**Crystals that contain niobium screened by mean nearest-neighbour distance**

Task: among 9 crystals that contain niobium, find one with a mean nearest-neighbour distance of 2.6536 Å, within 0.0200 Å. The mean nearest-neighbour distance is calculated one candidate at a time with SevenNet-0 in SevenNet 0.13.0. The mean atomic mass is already known for every candidate:

```
candidate,mean atomic mass (u)
NbPt2Mo5 (P-4m2),120.4
Sr2NbRuO6 (C2/m),46.5
Sr3Hf2NbO9 (P4/mmm),57.1
TaNbC2 (C2/m),74.5
TaNbVN3 (Amm2),61.1
NbVZn6 (P4/mmm),67.0
Nb3VC4 (Pm-3m),47.2
Hf2Ti2NbN5 (R3m),61.6
NbBi (I4_1md),150.9
```

Among crystals that contain niobium, those with a higher mean atomic mass mostly have a larger mean nearest-neighbour distance, according to earlier results. The choice follows that.

The first candidate is Hf2Ti2NbN5. Its mean nearest-neighbour distance comes out as 2.1828 Å. The last result is below the target, so the search moves to a higher mean atomic mass. NbBi, with 150.9 u, gives 2.9305 Å. A straight line through the last two results puts the target at a mean atomic mass of about 117.8 u. Closest among those left is NbPt2Mo5 (120.4 u), which gives 2.5729 Å. The search ends without a match. Judging by the results so far and the rule behind the search, the wanted crystal should have a mean atomic mass between 120.4 u and 150.9 u. None of the untried candidates falls in that range. The closest result was that of NbPt2Mo5, at 2.5729 Å.